Biaxial strain in the (001) plane and the mean nearest-neighbour distance of NbFeO4 (Cmmm)

Calculations with CHGNet 0.3.0 in the chgnet package show at which biaxial strain in the (001) plane the mean nearest-neighbour distance of NbFeO4 (Cmmm) comes to 2.0288 Å, within 0.0020 Å. We can compute results at -2, -1, 0, +1 and +2 %, and at no other setting.

The search begins at -1 %, with a result of 2.0045 Å. The current result is too low. Because stretching a crystal usually moves its atoms apart, the search turned to 0 %, which gave 2.0116 Å. A linear estimate from the last two runs points to about +2.4 %. We run the closest setting, +2 %, and get 2.0274 Å. This matches the target within the tolerance, so the search ends after three runs.